To determine at which biaxial strain in the (100) plane the mean nearest-neighbour distance of Pt5RuSiGe2 (Pm) comes to 2.4442 Å (within 0.0004 Å), we performed a series of PBE calculations with VASP 6.6.1. Runs can be carried out only at -2, -1, 0, +1 and +2 %, with no intermediate settings.

At +1 %, the initial run returns 2.4433 Å.

So far the value is too low. It is known that stretching a crystal usually moves its atoms apart, and the search therefore continues with +2 %, for which we obtain 2.4454 Å. Between the neighbouring settings +1 % and +2 %, the result passes through the target of 2.4442 Å, yet neither of them lies within the tolerance. The setting +1 % comes closest, giving 2.4433 Å, and a straight line between the two results reaches the target at about +1.4 %.